### Adjusting pressure to reach a target band gap in K2Te (antifluorite)

The aim is to find the pressure at which the band gap of K2Te (antifluorite) reaches 4.19 eV, within 0.02 eV, using G0W0@PBE calculations in VASP 6.6.1. Relaxation of the structures had been done with PBEsol before this step. The available settings are 0, 1.5, 3 and 4.5 GPa, and runs at settings in between are not possible.

At 0 GPa, the first result is 3.72 eV. Too low at the extreme setting means the remaining settings are all on one side. The next run uses 3 GPa and returns 4.10 eV.

Not far enough yet. Continuing in the same direction to 4.5 GPa gives 4.20 eV. That is close enough to 4.19 eV, and the search stops after three runs.